This section searches 11 crystals that contain nickel for one with a maximum atomic spin moment of 2.131 μB, to within 0.100 μB. Candidates are calculated one at a time with vdW-DF-cx in SIESTA. The geometries were taken from an earlier relaxation with PBE.

For each candidate, the density of states near the Fermi level is already known from earlier calculations. These values are listed below.

| candidate | DOS within 0.2 eV of the Fermi level (states/eV per atom) |
|---|---|
| NiPt (WC type) | 1.83 |
| Co2NiRu3 (P-3m1) | 1.40 |
| Mn3Ni3Ge2 (Amm2) | 1.00 |
| CoNiPt (P2/m) | 1.19 |
| CoNiCuSn (P2_1/m) | 1.01 |
| Fe3Ni4Hg (Pmmm) | 0.81 |
| Co3NiB2 (Fmm2) | 1.22 |
| TiAlCoNi (P4mm) | 0.96 |
| FeNiC2O6 (R-3) | 0.75 |
| MnNi3 (Cu3Au type) | 1.15 |
| Mn2NiAuSb2 (R3m) | 0.23 |

For crystals that contain nickel, it is known from earlier results that the density of states near the Fermi level and the maximum atomic spin moment mostly move in opposite directions: those with a higher density of states near the Fermi level tend to have a smaller maximum atomic spin moment. This served as a guide in choosing. Starting with FeNiC2O6, the calculated maximum atomic spin moment is 3.613 μB. The value exceeds the target, and the search therefore moves to a higher density of states near the Fermi level. For Co3NiB2, with a density of states near the Fermi level of 1.22 states/eV per atom, the result is 0.784 μB. A linear estimate from the two most recent results places the target near a density of states near the Fermi level of 1.00 states/eV per atom. Among the crystals left, Mn3Ni3Ge2, with 1.00 states/eV per atom, is closest and yields 2.124 μB. This value meets the target within the tolerance, so this crystal is the one being looked for.